Setting the pressure to reach a chosen maximum zone-centre phonon frequency without LO shift in SiGe (zinc blende)

This section looks at the maximum zone-centre phonon frequency without LO shift of SiGe (zinc blende). We look for the pressure where it equals 413.61 cm⁻¹, within 0.90 cm⁻¹. All runs use revTPSS in VASP. The runs are limited to 0, 1, 2, 3 and 4 GPa.

We begin with a run at 0 GPa. It gives 409.29 cm⁻¹. The search started at one end of the range, and the result was too low. That leaves only the settings on one side. I chose 1 GPa for the next run. The result was 414.15 cm⁻¹. So the target of 413.61 cm⁻¹ is met within the tolerance. It took two runs.